Here the task is to find the pressure that brings the elastic constant C13 of InTlSe2 (I4/mcm) to 33 GPa, with a tolerance of 1 GPa. The runs are done with PET-OMAD-S in UPET. For this question I work with the settings 1.5, 3, 4.5 and 6 GPa only, because those are the ones at which a run can be done.

At 4.5 GPa I obtain 37 GPa. The result lies above the target, and a second run is needed to find the direction. At 1.5 GPa it comes out at 24 GPa. From a straight line through the two latest points I estimate about 3.6 GPa. So I run at 3 GPa, the nearest setting available, and find 31 GPa. The search stops here without success. The results for 3 GPa and 4.5 GPa enclose 33 GPa, but both fall outside the tolerance. Of the two, 3 GPa comes closest with 31 GPa. A linear estimate between them gives about 3.5 GPa.